Locating the target ionisation energy in a screen of films that contain silicon

The task is to find, among 9 films that contain silicon, one with an ionisation energy of 5.978 eV within 0.070 eV. The ionisation energy is calculated with PBE in GPAW, candidate by candidate.

The table lists the band gap of each candidate as obtained in earlier calculations.

```
candidate	crystal structure	film	band gap (eV)
SiSnC2(110)	I-42d	6.7 Å	0.52
Si3GeSnC3(11-20)	P3m1	8.5 Å	0.18
Si3GeC2(110)	C222_1	9.1 Å	0.49
SiO2(0001)	P3_221	7.3 Å	3.48
SrCaSi(100)	Pnma	8.1 Å	0.18
ZnSiP2(110)	I-42d	13.4 Å	0.90
MgSiN2(110)	I-42d	6.5 Å	2.31
Si2GeSnC2(11-20)	P3m1	7.1 Å	0.15
ZrSiN2O(010)	Cc	8.6 Å	2.48
```

Earlier results show that for films that contain silicon the band gap and the ionisation energy mostly rise together: a larger band gap, a higher ionisation energy. The choice follows this rule.

The first candidate is Si3GeSnC3(11-20), with an ionisation energy of 4.431 eV. This is too low, so next is a crystal with a larger band gap: ZnSiP2(110), with 0.90 eV. It gives 5.552 eV. Since the value is too low, we pick ZrSiN2O(010), whose band gap is larger at 2.48 eV. The result is 5.979 eV. This is the crystal that was looked for, and the search ends.